# Which pressure brings the density of Cu2O (Pn-3m) to its target value

For Cu2O (Pn-3m) we set out to find the pressure at which its density reaches 6.336 g/cm³, within 0.020 g/cm³, by calculation with rigid-ion Morse in LAMMPS 22 Jul 2025. The set of settings we were able to run comprises 0, 2.5, 5 and 7.5 GPa and nothing else.

We began at 0 GPa and obtained 6.102 g/cm³. Since pressure raises the density, and the value found so far was too low, the search shifted to 5 GPa, where the result was 6.347 g/cm³.

This lies within the tolerance, so the search ended here after two runs. By interpolation between the runs, exactly 6.336 g/cm³ corresponds to a setting of about 4.78 GPa.